For GaAs (zinc blende), I searched for the pressure that gives a shortest interatomic distance of 2.440 Å, within 0.004 Å. The runs used PBEsol in the unnamed plane-wave code. The settings available to me are -2, -1, 0, 0.9, 2.1, 4.5, 9, 15, 22.5 and 30 GPa, and nothing in between.

Starting at 0 GPa, I got 2.450 Å. Right now the value is too high. Since pressure usually brings the atoms closer together, I moved to 4.5 GPa. The value there is 2.404 Å. The linear estimate from the last two runs is about 0.98 GPa. I used 0.9 GPa, the closest setting, and got 2.440 Å. This is close enough to 2.440 Å. The search ends after three runs.